The density of W3Mo (P2/m) is to be brought to 17.09 g/cm³, within 0.01 g/cm³, by adjusting the strain along [100] under uniaxial stress. All runs use PBEsol in VASP. The runs were restricted to -1.5, -0.75, 0, +0.75 and +1.5 %, and no other settings can be evaluated.

The first run, at 0 %, gives 17.19 g/cm³. At this stage the result is too high. It is known that stretching a crystal usually lowers its density. The search therefore moves to +1.5 %, where the value is 17.09 g/cm³. This lies within the tolerance, and the search ends here.